# Screening crystals of space group I-42d for a target band gap

We search 11 crystals of space group I-42d for one with a band gap of 4.81 eV (to within 0.09 eV), calculating candidates one by one with HSE06 in the unnamed plane-wave code. The geometries used here come from earlier relaxations with r2SCAN. We list the known mean atomic mass for each candidate here.

| candidate | mean atomic mass (u) |
|---|---|
| Lu2GeTe | 138 |
| MgSiP2 | 29 |
| AlAuS2 | 72 |
| AgGaS2 | 60 |
| GaAgTe2 | 108 |
| LiGaSe2 | 59 |
| GaAgSe2 | 84 |
| AlAgTe2 | 98 |
| CdSnAs2 | 95 |
| NaAlS2 | 29 |
| CdSiP2 | 51 |

Since earlier results for crystals of space group I-42d mostly pair a higher mean atomic mass with a smaller band gap, we choose candidates accordingly. We start with GaAgSe2, which gives 1.41 eV. The result is below the target. Next is NaAlS2, with a lower mean atomic mass of 29 u, giving 4.77 eV. That matches the target of 4.81 eV, so this is the crystal sought.